The search seeks, among 8 point defects in crystals that contain sulfur, one with a change in volume per atom of -1.841 % to within 0.100 %, calculating each candidate in turn with PBE+D4 in CP2K. The distance to the site's neighbours of each candidate, known from earlier calculations, is listed below.

```
candidate   crystal structure                      defect  mean distance to neighbours (Å)
Cd4TeS3                 P-43m   P-doped, cell of 32 atoms                           2.5160
Zn3Cd2SeS4                R3m  Br-doped, cell of 30 atoms                           2.6943
SbSBr                    Pnma  Cl-doped, cell of 24 atoms                           2.8340
Cd4TeSe2S                Pmm2                       25% P                           2.5071
ZnHgTeS                   R3m  Sb-doped, cell of 28 atoms                           2.6265
Cd4SeS3                  P3m1                    6.25% In                           2.5640
Sr4Se3S                  R-3m   P-doped, cell of 32 atoms                           3.0866
LiGaS2                    R3m                    7.14% Br                           2.7132
```

For point defects in crystals that contain sulfur, earlier results indicate that the change in volume per atom mostly rises with the distance to the site's neighbours: a larger distance to the site's neighbours usually means a larger change in volume per atom. This informs the selection.

Calculation begins with Cl-doped SbSBr, whose change in volume per atom is 0.760 %. Too high, so the search turns to a smaller distance to the site's neighbours, choosing Cd4SeS3 with 6.25% In (2.5640 Å), which gives 1.126 %. Contrary to the rule of thumb, Cd4SeS3 with 6.25% In departs further from the target, showing that distance to the site's neighbours does not decide alone. To lower the result, Cd4TeSe2S with 25% P, with a smaller distance to the site's neighbours of 2.5071 Å, is calculated next: -1.833 %. The search ends here, as this crystal fulfils the requirement.